At which pressure does the minimum direct gap of H15C7N2ClO4 (P1) reach 4.332 eV, within 0.004 eV? Calculations with LDA in VASP answer this. All structures come from an earlier relaxation with rVV10. Only the values 0, 1, 2, 3 and 4 GPa can be sampled in the calculations.

We start at 4 GPa. The result is 4.391 eV. Run one used the outermost setting, and the value came out too high. The remaining settings are all on one side. The search moved to 2 GPa. This run gave 4.350 eV. From a straight line through the last two points, the target lies at about 1.1 GPa. The run at 1 GPa gives 4.332 eV. The value is within the tolerance. No further runs are needed. The search took three runs.